Among 16 crystals of space group I-4m2 that contain nitrogen, which one has an effective hole mass of 0.325 mₑ to within 0.030 mₑ? I find out by calculating candidates one by one with PBEsol, in Quantum ESPRESSO. The minimum direct gap of each candidate is known from earlier calculations and is listed below.

| candidate | minimum direct gap (eV) |
|---|---|
| Al2Ga5InN8 | 1.710 |
| ScAlIn2N4 | 1.258 |
| Mg4PNCl2 | 1.755 |
| ZrBN2Cl | 2.829 |
| YAl2In2N5 | 1.022 |
| HfBN2Cl | 3.213 |
| La3Ti2N3O4 | 0.945 |
| Sc2AlInN4 | 1.536 |
| ScGa2N3 | 2.407 |
| Sc2AlN3 | 2.354 |
| Al3P2N | 0.795 |
| GaB2PN2 | 0.809 |
| Ga3B2N5 | 2.948 |
| Al2GaIn2N5 | 0.997 |
| YSc2InN4 | 0.687 |
| AlB2PN2 | 1.103 |

Earlier results for crystals of space group I-4m2 that contain nitrogen show that those with a larger minimum direct gap mostly have a larger effective hole mass, and I use this to guide the choice.

I start with Al2Ga5InN8 and obtain 0.435 mₑ. Since the result lies above the target, I choose a candidate with a smaller minimum direct gap. It is Sc2AlInN4 (1.536 eV), and the result is 0.644 mₑ. Contrary to the rule of thumb, Sc2AlInN4 lands further from the target. The minimum direct gap evidently does not decide everything, and the search goes on. To bring the value down I take ScAlIn2N4, whose minimum direct gap of 1.258 eV is smaller. It yields 0.795 mₑ. This goes against the rule: ScAlIn2N4 lies further from the target than before. So minimum direct gap alone does not settle the matter, and I continue. Since the result lies above the target, I choose a candidate with a smaller minimum direct gap. It is GaB2PN2 (0.809 eV), and the result is 0.331 mₑ. This crystal fits 0.325 mₑ, and it ends the search after four runs.